Identifying a crystal with the required lattice parameter c among crystals of space group Cmcm that contain oxygen

This section describes a search among 8 crystals of space group Cmcm that contain oxygen for one whose lattice parameter c equals 7.3460 Å, within 0.0080 Å. Each candidate is calculated individually with vdW-DF-cx in SIESTA.

The mean atomic mass is already known for each candidate and is listed in the following table.

\begin{tabular}{lr}
\hline
candidate & mean atomic mass (u) \\
\hline
TaNbO5 & 50.55 \\
WO3 & 57.96 \\
NbAgSe2O7 & 42.79 \\
NbAuSe2O7 & 50.89 \\
MgGeO3 & 28.99 \\
NaNbSe2O7 & 35.08 \\
NbCuSe2O7 & 38.76 \\
LiNbSe2O7 & 33.62 \\
\hline
\end{tabular}

In earlier results for crystals of space group Cmcm that contain oxygen, those with a higher mean atomic mass have mostly shown a larger lattice parameter c. The search makes use of this relation when selecting candidates. Starting with LiNbSe2O7, the result obtained is 7.2897 Å. Being below the target, this result points to a crystal with a higher mean atomic mass. NbCuSe2O7, whose mean atomic mass is 38.76 u, gives 7.2494 Å. Contrary to expectation, the result for NbCuSe2O7 is further from the target. The mean atomic mass alone does not account for the behaviour, and the search continues. Being below the target, this result points to a crystal with a higher mean atomic mass. NbAgSe2O7, whose mean atomic mass is 42.79 u, gives 7.3477 Å. This crystal meets the criterion, and no further candidates need to be examined.